A target minimum direct gap among crystals that contain aluminium

Let's search 9 crystals that contain aluminium for one whose minimum direct gap comes to 0.414 eV, within 0.090 eV, calculating one candidate at a time with AM05 in SIESTA. Before any of these calculations, the crystal structures had been relaxed with PBE, which is another method.

Each candidate comes with a known mean atomic mass:

| candidate | mean atomic mass (u) |
|---|---|
| YAl2InN4 (Pmm2) | 39.21 |
| Y2Sc3AlN6 (P3m1) | 35.31 |
| Sc3AlO6 (R3) | 25.78 |
| Sc3AlGa2N6 (Cm) | 32.11 |
| Li3AlMo2As2O14 (P-1) | 27.89 |
| Sc3AlIn2N6 (P3m1) | 39.63 |
| AlInAs2 (R3m) | 72.91 |
| Y3Al2BN6 (P3m1) | 34.63 |
| InAlN2 (P4/nmm) | 42.45 |

Earlier results for crystals that contain aluminium show that those with a higher mean atomic mass mostly have a smaller minimum direct gap, so we use that to choose.

1. The first candidate is Y2Sc3AlN6, and it gives 1.696 eV.
2. The value is too high. A crystal with a higher mean atomic mass is taken next, InAlN2 (42.45 u), and gives 1.589 eV.
3. That is too high, so a crystal with a higher mean atomic mass comes next: AlInAs2, with a mean atomic mass of 72.91 u. It gives 0.443 eV.

So the search is over, since this crystal is the one being looked for.